## Screening crystals that contain sodium for a target band gap

PBEsol calculations in VASP 6.6.1, one candidate at a time, are used to find which of 12 crystals that contain sodium reaches a band gap of 0.90 eV within 0.20 eV. Each candidate's formation energy, taken from earlier calculations, is listed in the table.

```
candidate	formation energy (eV/atom)
Na2TaNO6 (R32)	-1.3798
NaInB2C2 (P-3m1)	0.2230
NaLi3O2 (Pn-3m)	-1.5967
Na2BiPO6 (R-3)	-1.5063
NaLaMg4As4 (P2/m)	-0.8259
NaPb (CsCl type)	-0.1218
Na3Zr3In2C2 (P-4m2)	0.1199
NaLi4F5 (I4/mmm)	-2.8782
K3NaTeSO8 (P3m1)	-1.6814
Na2TaNbO6 (R3m)	-2.6496
Na2MgSn (P6_3/mmc)	-0.2192
CsNa2As (Heusler)	-0.2848
```

For crystals that contain sodium, earlier results link a higher formation energy mostly to a smaller band gap. This guides the selection.

For Na2TaNbO6, the first candidate, the band gap is 2.19 eV.

Since the value lies above the target, we turn to K3NaTeSO8, whose formation energy is higher at −1.6814 eV/atom. It gives 2.54 eV.

The result of K3NaTeSO8 moved away from the target, against the rule of thumb, so the formation energy is not all that counts. The search continues. To lower the result, the next candidate has a higher formation energy: NaLaMg4As4 at −0.8259 eV/atom, yielding 0.83 eV.

This crystal fulfils the requirement, and the search is complete after three runs.